The aim here is to find the biaxial strain in the (0001) plane for which Bi2S3 (R-3m) has a volume per atom of 25.781 Å³, to within 0.040 Å³. Calculations were carried out with UPET 0.3.1 at the PET-MAD-S 1.6+D3(BJ) level. Runs are available at -1.5, -0.75, 0, +0.75 and +1.5 % and at no other settings.

A calculation at 0 % gives a value of 25.949 Å³. The value obtained so far is too high. Since stretching a crystal usually gives it more volume, the next run was made at -0.75 %, which gives 25.757 Å³.

With the target of 25.781 Å³ now matched within the tolerance, the search ends after two runs. An interpolation of the results places the exact target of 25.781 Å³ at about -0.656 %.